**Searching sheets that contain lead for a wanted ionisation energy**

Here it is shown how one of 9 sheets that contain lead can be found with an ionisation energy within 0.1 eV of 7.5 eV. Each calculation is made with HSE06 in VASP and covers a single candidate. For the relaxation of the crystal structures, which was done before these calculations, LDA had been used.

The table below gives the band gap for each candidate, as obtained in earlier calculations.

```
candidate  band gap (eV)
Pb2SeS               1.8
GePbS2               2.0
PbBr2                3.7
TiPbBr6              2.4
PbI2                 3.3
PbIBr                3.2
PbS                  2.3
PbO                  3.7
TaVPbS6              1.1
```

The choice of candidates can be guided by earlier results for sheets that contain lead. In those, the ionisation energy was mostly higher when the band gap was larger. A value of 7.2 eV is obtained for TiPbBr6, the first candidate. A larger band gap should bring the value up, so PbIBr is chosen, with 3.2 eV. Its result is 6.9 eV. For PbIBr, the result moved away from the target rather than towards it. It can be seen that band gap is not the only thing that matters. The search is therefore carried on. A larger band gap should bring the value up, so PbBr2 is chosen, with 3.7 eV. Its result is 7.5 eV. This result lies within the tolerance, and the search among the crystals is stopped here after three runs.